SiO2 (rutile): setting the electron affinity through the choice of thickness of a film with (100) faces

To find the thickness of a film with (100) faces at which SiO2 (rutile) has an electron affinity of 4.025 eV (within 0.010 eV), I ran a series of PBEsol calculations in GPAW 26.7.0. The available settings are limited to 4.2, 6.3, 8.4 and 10.5 Å, so the answer has to be taken from among these.

At 6.3 Å, the calculation gives 4.183 eV. Too high, but with only one run the direction is unknown. A run at 4.2 Å gave 4.290 eV.

Reversing the direction, the calculation at 10.5 Å yielded 4.032 eV. With the result inside the tolerance, the search stops at this point.